The runs below search for the pressure that gives Si3GeC4 (P3m1) a lattice parameter c of 10.2115 Å, allowing 0.0200 Å either way. They were done with PBE in VASP. Calculations exist at 0, 5, 10 and 20 GPa. Settings in between were not run.

The first setting tried is 0 GPa, and the result is 10.5240 Å. Because pressure usually shortens the lattice parameters, a value that is too high tells us which side to search next. The next setting is 10 GPa, with a result of 10.3579 Å.

A straight line through the last two runs reaches the target at about 18.8 GPa. The nearest available setting is 20 GPa, which gives 10.2218 Å. The result is within the tolerance, so the search stops here.